At which pressure does the elastic constant C13 of ZrO2 (P4_2/nmc) come to 101.4 GPa? We accept results within 3.0 GPa. The calculations use r2SCAN in VASP. Only the following settings are possible for the runs: 0, 5, 10, 15 and 20 GPa.

The first result, at 0 GPa, is 66.7 GPa. The search started at one end of the range, and the result was too low. That leaves only the settings on one side. I chose 10 GPa for the next run. The result was 100.4 GPa. This result is within the tolerance. The search took two runs in total.